The task is to find the biaxial strain in the (0001) plane at which MnTe (NiAs type) has a density of 7.07 g/cm³, to within 0.01 g/cm³. The calculations use PBEsol in GPAW 26.7.0. Only the settings 0, +1.2, +2.4 and +3.6 % are available for runs.

The first run, at 0 %, gives 7.17 g/cm³.

The value so far is too high. Since stretching a crystal usually lowers its density, the next run uses +2.4 %. It gives 6.97 g/cm³.

A straight line through the last two points hits the target at about +1.2 %. At +1.2 %, the closest available, we obtain 7.07 g/cm³.

The result lies within the tolerance, and the target of 7.07 g/cm³ is met after three runs.